This section records a search among 14 single layers that contain sulfur for one with an electron affinity of 3.460 eV, with a tolerance of 0.080 eV. Candidates are calculated one after another with r2SCAN using the unnamed code. The table below gives the band gap of each candidate, taken from earlier calculations.

```
candidate	band gap (eV)
HfS2	1.7
Al2SeS	2.3
Ga3Te2S	2.0
BiSbTe2S	1.1
Bi2Sb2Te4SeS	1.0
GaIn3Te2SeS	1.7
Al6Se5S	2.3
MnPS3	0.9
BaCaBi2S4F2	1.2
PbS	2.1
Hf2SeS3	1.3
Ta2PdS5	0.2
ZrSnS4	0.7
MgSnP2S6	2.1
```

Among single layers that contain sulfur, a larger band gap has mostly gone with a smaller electron affinity in earlier results, and the choice of candidates is guided by this.

1. Beginning with PbS, the result is 2.504 eV.
2. The result is below the target, which points to a crystal with a smaller band gap. Hf2SeS3, whose band gap is 1.3 eV, gives 5.064 eV.
3. The result is above the target, which points to a crystal with a larger band gap. Ga3Te2S, whose band gap is 2.0 eV, gives 3.490 eV.

The crystal sought has therefore been found, after three runs.